At what biaxial strain in the (100) plane does the density of SnO2 (I4_1/amd) reach 6.5 g/cm³, within 0.1 g/cm³? Calculations with PET-OMAD-S in UPET 0.3.1 answer the question. The calculations could be run only at -4.5, -3, -1.5 and 0 %.

The first run, at -3 %, gives 6.3 g/cm³. So far the value is too low. Physics tells us that stretching a crystal usually lowers its density. That points the search toward -4.5 %. The run there gives 6.5 g/cm³. This result is close enough to the target of 6.5 g/cm³. The search is over after two runs.